For CaZn2BiAs (P3m1), the share of Bi replaced by P is sought that gives a mean nearest-neighbour distance of 2.6042 Å, with a tolerance of 0.0050 Å. All runs use PET-OMat-S in UPET 0.3.1. The protocol allows calculations at 0, 33.3, 66.7 and 100 % and at no intermediate or further settings.

Starting at 100 %, the calculation yields 2.5913 Å. Since the result at the extreme setting was already too low, the search continues on the one remaining side with 33.3 %, which gives 2.6504 Å. The target therefore lies between the results at 33.3 % and 100 %, so the next run is at 66.7 %, between the two. It gives 2.6047 Å. This is within the tolerance, and the search ends. Interpolated between neighbouring runs, exactly 2.6042 Å falls at about 67.9 %.